# Band gap of NaAuC2N2 (R-3) tuned by pressure

Task: find the pressure at which the band gap of NaAuC2N2 (R-3) reached 0.421 eV, within 0.060 eV. Calculations were run with r2SCAN+rVV10 in VASP. Only the settings 0, 2.5, 5, 7.5 and 10 GPa were available for runs.

Started at 0 GPa. Result: 1.526 eV. The first run had used a setting at one end of the range, and its result was too high. Only settings on one side were left, so 5 GPa came next. It gave 0.710 eV. A straight line through the last two runs reached the target at about 6.8 GPa. The nearest available setting was 7.5 GPa, which gave 0.455 eV. This result was close enough to the target of 0.421 eV, within the tolerance, and the search was finished.